### Picking from crystals of two elements a crystal with the right bulk modulus

I looked for one of 10 crystals of two elements with a bulk modulus of 352.60 GPa within 6.00 GPa, calculating the candidates one by one with PBE in SIESTA. Here are the volumes per atom of the candidates, as known from previous calculations:

| candidate | structure | volume per atom (Å³) |
|---|---|---|
| GaAs | rock salt | 20.0 |
| SrSe | rock salt | 31.5 |
| Li3As | P6_3/mmc | 16.3 |
| GeS | rock salt | 20.5 |
| MoN | WC type | 10.2 |
| MnZn3 | Cu3Au type | 13.5 |
| HfC | P6_3/mmc | 14.9 |
| GaP | rock salt | 17.5 |
| BaF2 | fluorite | 20.2 |
| SnF2 | fluorite | 16.8 |

Earlier results for crystals of two elements show that those with a larger volume per atom mostly have a lower bulk modulus, and I used that to guide the choice. I started with GeS, which came out at 71.38 GPa. The value falls short, which calls for a smaller volume per atom. MnZn3, with 13.5 Å³, gave 87.89 GPa. Since the result is below the target, I picked MoN, whose volume per atom is smaller, at 10.2 Å³. It came out at 355.17 GPa. This crystal fits the target, so no further candidates needed checking.